## Adjusting the share of Ge replaced by Sn until GeSeS (Pc) has the required mean nearest-neighbour distance

The question is which share of Ge replaced by Sn gives GeSeS (Pc) a mean nearest-neighbour distance of 2.38 Å, to within 0.01 Å. I answered it with r2SCAN+D3(BJ) calculations in VASP 6.6.1. Runs are only available at 0, 25, 50, 75 and 100 %.

The first run, at 50 %, gives 2.31 Å. Too low, but one run can't show which way to move. A second run at 100 %: 2.46 Å. A linear estimate from the last two runs points to about 73 %, so I ran the nearest setting, 75 %: 2.38 Å. This is within the tolerance, and the search is done.